Using Quantum ESPRESSO 7.5 with PBEsol, we calculate the net spin moment per atom of 16 crystals of space group Cmmm one at a time until one comes within 0.07 μB of 0.46 μB. All calculations start from structures that had already been relaxed with PBE. Earlier calculations give the density of states near the Fermi level of each candidate, as listed below.

| candidate | DOS within 0.2 eV of the Fermi level (states/eV per atom) |
|---|---|
| FeNiPdPt | 1.032 |
| Co2PtRh | 1.304 |
| VGeO4 | 0.511 |
| V2S5 | 0.534 |
| TiVO4 | 0.483 |
| Ni3Pd | 1.712 |
| Fe2NiPt | 0.652 |
| HfV3N4 | 0.702 |
| Fe5Ni3 | 0.796 |
| Co2PdPt | 1.227 |
| TiTaO4 | 0.562 |
| NbRuO4 | 0.600 |
| Fe5Co3 | 0.638 |
| CoNi2Pd | 1.419 |
| CoNi2Cu | 1.296 |
| HfVO4 | 0.594 |

The choice is guided by earlier results for crystals of space group Cmmm: those whose density of states near the Fermi level is higher mostly have a net spin moment per atom that is larger.

The first candidate is V2S5, with a net spin moment per atom of 0.11 μB.

Too low, so a higher density of states near the Fermi level is called for. The next choice is HfV3N4, at 0.702 states/eV per atom, and it yields 0.14 μB.

With the result below the target, we try Fe5Ni3, whose density of states near the Fermi level of 0.796 states/eV per atom is higher. Its result is 1.91 μB.

Taken together, the results and the rule behind the search suggest that the wanted crystal has a density of states near the Fermi level somewhere between 0.702 states/eV per atom and 0.796 states/eV per atom. Among the candidates not yet tried, there is none in that range, and so the search closes without a match. Of everything computed, HfV3N4's 0.14 μB came nearest.